At which share of Pb replaced by Zn does the mean nearest-neighbour distance of PbSe (rock salt) come to 2.969 Å, within 0.020 Å? Runs with PBEsol in VASP were made to find out. Runs were possible only at the following settings: 0, 25, 50, 75 and 100 %.

The first run, at 0 %, gave 3.052 Å. With the first run already at the end of the available settings and its result too high, only one side was left to search. The run at 50 % followed and gave 2.869 Å.

A straight line through the last two runs reached the target at about 23 %. The nearest setting available, 25 %, gave 2.973 Å. This was within the tolerance, and the search ended after three runs.